## Search for a target bulk modulus among crystals that contain magnesium

The search seeks, among 13 crystals that contain magnesium, one with a bulk modulus of 100.4 GPa to within 5.0 GPa, calculating each candidate in turn with MACE-MPA-0 in MACE.

From earlier calculations, the candidates have the following volumes per atom.

| candidate | structure | volume per atom (Å³) |
|---|---|---|
| MgGaInSnN4 | Pm | 14.106 |
| Mg3Te2Se | Imm2 | 31.587 |
| Mg8Hg4Te7Se4S | P3m1 | 32.438 |
| MgZnAl4S8 | F-43m | 18.741 |
| MgBe3O4 | Pm | 8.291 |
| KYMgN2 | P-4m2 | 21.086 |
| Ba2Mg | I4/mcm | 50.416 |
| MgAl2Ga | I-4m2 | 17.859 |
| Mg3ZnGe4O12 | C2 | 11.409 |
| MgNb2O6 | Cmmm | 12.032 |
| MgZn4CdTe6 | C2 | 31.700 |
| MgCdSeS | P3m1 | 26.700 |
| Mg2Co3Pd3C2 | P-4m2 | 12.309 |

Earlier results for crystals that contain magnesium show that those with a larger volume per atom mostly have a lower bulk modulus, which guides the choice of candidates. For Ba2Mg, the first candidate, the bulk modulus comes out as 9.7 GPa. Too low, so the search turns to a smaller volume per atom, choosing Mg3Te2Se (31.587 Å³), which gives 40.4 GPa. To raise the result, MgAl2Ga, with a smaller volume per atom of 17.859 Å³, is calculated next: 58.4 GPa. Since the value is too low, MgBe3O4 follows, with its smaller volume per atom of 8.291 Å³. The result is 173.0 GPa. From the last two results, a linear estimate gives a volume per atom of about 14.352 Å³. The closest candidate left is MgGaInSnN4 (14.106 Å³), which gives 125.0 GPa. The results so far and the search rule place the sought crystal at a volume per atom between 14.106 Å³ and 17.859 Å³, but none of the remaining candidates falls in this range. The closest result, 125.0 GPa, was obtained for MgGaInSnN4.